The search determines the pressure at which the band gap of LiF (rock salt) reaches 14.932 eV to within 0.090 eV, using G0W0@PBE calculations in VASP. The crystal structures were relaxed beforehand with PBEsol. Results are available solely for 0, 5, 10, 15 and 20 GPa.

At 15 GPa the result is 15.205 eV. As the value is too high and the trend unknown, a second run at 10 GPa yields 14.732 eV. The target of 14.932 eV falls between the results of the neighbouring settings 10 GPa and 15 GPa, and the search ends without a setting that meets it. Linear interpolation suggests about 12.1 GPa. Of the two, 10 GPa is closer, with 14.732 eV.